The question was at which biaxial strain in the (001) plane the mean nearest-neighbour distance of SrLaGa8 (C2/m) would reach 2.7220 Å, within 0.0006 Å, and we answered it with r2SCAN calculations in GPAW 26.7.0. Only the settings 0, +0.5, +1 and +1.5 % are admissible for the calculations.

At 0 %, the starting point, the calculation gave 2.7173 Å. Since stretching a crystal usually moves its atoms apart, and our value was too low, we went to +0.5 % next. It came out at 2.7209 Å.

The direction was right but the step was too short. The next run, further on at +1 %, gave 2.7239 Å. We ran out of settings without a match. The neighbouring settings +0.5 % and +1 % bracketed 2.7220 Å, yet both results missed the tolerance. Of the two, +0.5 % came closest, at 2.7209 Å. Drawing a straight line between them put the target at roughly +0.68 %.